# Finding the pressure at which GdYN2 (P-6m2) reaches a wanted mean nearest-neighbour distance

I want the pressure at which GdYN2 (P-6m2) has a mean nearest-neighbour distance of 2.2442 Å, to within 0.0040 Å. To find it, I run PBEsol calculations in the unnamed code. Only the following settings can be computed: 0, 5, 10 and 15 GPa.

I start at 0 GPa, which gives 2.3169 Å. The result is too high. I know that pressure usually brings the atoms closer together, so the next setting is 10 GPa. It gives 2.2639 Å. A straight line through the last two runs reaches the target at about 13.7 GPa. The nearest available setting is 15 GPa, which gives 2.2423 Å. This satisfies the tolerance, so no further run is needed.